Target: a longitudinal speed of sound of 5.358 km/s, give or take 0.070 km/s. Candidates: 16 crystals that contain arsenic. Method: PET-OMAD-S in UPET, one crystal per run. Each candidate with its mean atomic mass, which we already have:

```
candidate     structure  mean atomic mass (u)
Ga3As2P           I-4m2                 65.00
AlGaIn2Sb3As         Cm                 95.82
Ag6AsPS8             Pm                 63.10
Al3SbAs2          I-4m2                 58.76
Ga5AsP4           I-4m2                 54.74
Ga3In2AuAs6        P3m1                 90.44
HgGeAsN            P3m1                 90.54
Ga3AsP2            P3m1                 57.67
Ga2In4As3P3        P3m1                 76.37
Ga2BSbAs2         I-4m2                 70.31
PtAsN             P2_13                 94.67
Al4SbAs2P            Pm                 51.31
Al2Ga3Sb4As        Imm2                 82.51
RbLaAl2As2           Pm                 71.36
ScAsO4         I4_1/amd                 30.65
In5Sb2As3         I-4m2                104.24
```

The choice is guided by earlier results for crystals that contain arsenic, in which a higher mean atomic mass mostly meant a lower longitudinal speed of sound.

First candidate: ScAsO4. Its longitudinal speed of sound comes out at 7.449 km/s.

Since that is too high, we pick a crystal with a higher mean atomic mass, namely Ga2BSbAs2 at 70.31 u. It gives 4.761 km/s.

On a straight line through the last two points, the target needs a mean atomic mass of roughly 61.50 u. Nearest among those left: Ag6AsPS8, at 63.10 u. It gives 3.827 km/s.

That is further off, although the mean atomic mass of Ag6AsPS8 pointed the other way. So the mean atomic mass is only a guide. The search continues. Since that is too low, we pick a crystal with a lower mean atomic mass, namely Al4SbAs2P at 51.31 u. It gives 5.514 km/s.

The last two results, on a straight line, point to a mean atomic mass of about 52.40 u. Ga5AsP4 is closest with 54.74 u and gives 5.495 km/s.

Above target. Next is Ga3AsP2, with a higher mean atomic mass of 57.67 u. Result: 5.327 km/s.

That fits, so the search stops with this crystal after six runs.